This section concerns the strain along [001] under uniaxial stress needed for the volume per atom of Nb6SiC2N3 (Amm2) to reach 12.063 Å³, within a tolerance of 0.008 Å³. I ran r2SCAN calculations in VASP 6.6.1 at successive settings. Calculations can be carried out only at the following settings: -0.8, 0, +0.8 and +1.6 %.

The initial calculation at 0 % resulted in 12.113 Å³. Given that stretching a crystal usually gives it more volume, and that the value so far was too high, the appropriate next setting was -0.8 %. At this setting I found 12.066 Å³. This is close enough to 12.063 Å³ to fall within the tolerance, so no further runs were needed.